Which of these 17 crystals that contain magnesium has a minimum direct gap of 1.419 eV, within 0.090 eV? We calculate the minimum direct gap with PBEsol in Quantum ESPRESSO 7.5, one candidate at a time. The crystal structures were relaxed beforehand with a different method, PBE. Here are the candidates together with their known mean atomic mass.

| candidate | mean atomic mass (u) |
|---|---|
| Mg2ZrHfO6 (P4/mmm) | 41.43 |
| MgZn2O3 (Cm) | 33.84 |
| CaMgAsI (Pmm2) | 66.55 |
| Mg3ZnO4 (P2_1/m) | 25.29 |
| MgZnCdSe3 (P3m1) | 73.17 |
| MgZn2O3 (Cmc2_1) | 33.84 |
| MgZnSn2O6 (R3) | 42.31 |
| MgZn2HgS4 (P3m1) | 60.49 |
| MgMoPb2O6 (I4/m) | 63.06 |
| Mg3Cd5Te8 (Amm2) | 103.49 |
| MgSiAs2 (Pna2_1) | 50.56 |
| Mg3Zn3N4 (P2/m) | 32.51 |
| MgO (zinc blende) | 20.15 |
| MgGe2PbN4 (Cm) | 54.10 |
| MgHgTeSe (Pmm2) | 107.87 |
| SrMgZnN2 (P2/c) | 41.06 |
| MgGeO3 (C2/m) | 28.99 |

For crystals that contain magnesium, earlier results give a useful rule: the mean atomic mass and the minimum direct gap mostly move in opposite directions, so a higher mean atomic mass points to a smaller minimum direct gap. We let this guide the search. The first candidate is MgZn2HgS4, and its minimum direct gap comes out as 0.828 eV. Since we are below the target, we move to a lower mean atomic mass. The candidate is MgZnSn2O6 (42.31 u), and it gives 1.946 eV. A linear estimate from the last two results points to a mean atomic mass near 50.88 u. The closest remaining candidate is MgSiAs2 (50.56 u), which gives 1.429 eV. This crystal is the one we were looking for, since its result lies within the tolerance of the target.